## Which of the films with (101) faces has the wanted electron affinity

Goal: find among 14 films with (101) faces one with an electron affinity of 2.60 eV within 0.20 eV. Candidates are calculated one after another using PBE in VASP.

For each candidate, the band gap is already known from earlier calculations. The values are:

```
candidate,crystal structure,film,band gap (eV)
CO2(101),P4_12_12,9.9 Å,4.68
Cs2SnI4Br2(101),I4/mmm,6.8 Å,0.84
Bi2TeO2(101),I4/mmm,11.5 Å,0.58
InTe(101),I4/mcm,5.5 Å,0.37
SnO2(101),rutile,10.8 Å,0.61
MgZnO2(101),I4_1/amd,7.7 Å,1.40
Bi2SO2(101),I4/mmm,7.4 Å,2.06
Bi2SeO2(101),I4/mmm,7.5 Å,1.70
NaGaSe2(101),I4/mcm,7.4 Å,1.93
MgF2(101),rutile,10.3 Å,5.95
HfO2(101),P4_2/nmc,11.9 Å,4.23
PtS(101),P4_2/mmc,18.3 Å,0.36
Cu2GeO4(101),I-42m,4.1 Å,0.17
Li4WO4(101),I4/m,5.9 Å,1.41
```

Guide for this search: among films with (101) faces, those with a larger band gap mostly have a smaller electron affinity. This comes from earlier results. The search starts with SnO2(101), which gives 6.63 eV. The result is above the target. MgF2(101) has a larger band gap (5.95 eV) and is tried next. It gives 2.40 eV. This is the crystal that was looked for. The search ends here.